The question addressed here is which thickness of a hydrogen-capped film with (10-10) faces gives Ge (P6_3/mmc) a minimum direct gap of 0.35 eV, to within 0.03 eV. Runs are carried out with PBEsol in GPAW. The available runs are restricted to 6.9, 10.4, 13.9 and 17.3 Å.

Run one is made at 13.9 Å and gives 0.50 eV. This is above the target, and a single run does not show which way to move, so a second run is made at 6.9 Å. It gives 0.94 eV. Since the value moved further from the target, the next run goes the other way, to 17.3 Å. The result is 0.35 eV. That lies within tolerance of the target of 0.35 eV, and the search stops after three runs.